# Finding the pressure at which CaTe (rock salt) reaches a set change in volume per atom

For CaTe (rock salt), the pressure is sought that brings the change in volume per atom to -8.05 %, within 0.50 %, using PBEsol calculations in GPAW. No setting other than 2, 4, 6 and 8 GPa can be run.

A first calculation at 6 GPa returns -10.97 %. One run cannot show the direction for a value below the target. A run at 4 GPa is added and gives -7.96 %. Result: 4 GPa, giving -7.96 %, which meets the target after two runs.